# Minimum direct gap across crystals that contain selenium: search for a target value

Among 16 crystals that contain selenium, we look for a minimum direct gap of 2.484 eV, to within 0.100 eV, running mBJ in VASP for one candidate after another. Before the calculations, each structure was relaxed with PBE.

Each candidate's mean atomic mass is known in advance and listed below.

```
candidate    structure  mean atomic mass (u)
Mg2Zn2TeSe3       Fmm2                 67.99
Mg2Zn5SeS6         R3m                 46.20
Cs2Se         P6_3/mmc                114.93
CdSnSeS           Pmm2                 85.54
NaYSe2            R-3m                 67.46
Hg3SeS2           P3m1                124.14
MgCdSe2           P3m1                 73.66
Cd2SeS           P-4m2                 83.96
Zn3SeS2           P3m1                 56.54
CdPbTeSe           R3m                131.55
Hf4SeS7            R3m                 84.78
In2CdSe4        spinel                 93.99
Ge2SnTe2Se        Imm2                 99.69
Cd3SeS2           P3m1                 80.05
KNbSe3             R3m                 73.78
Li2HfWSe6           R3                 85.00
```

Earlier results for crystals that contain selenium show that those with a higher mean atomic mass mostly have a smaller minimum direct gap. This guides the choice.

The first candidate is In2CdSe4, and its minimum direct gap comes out as 1.372 eV.

Too low. Turning to a lower mean atomic mass, the next candidate is Mg2Zn2TeSe3 (67.99 u), which gives 2.841 eV.

From the last two results, a straight line points to a mean atomic mass near 74.31 u. Running KNbSe3, at 73.78 u, gives 0.940 eV.

Since the result falls short of the target, MgCdSe2 follows, with a lower mean atomic mass of 73.66 u, and yields 2.543 eV.

That matches the target of 2.484 eV, so this is the crystal the search was looking for. Total: four runs.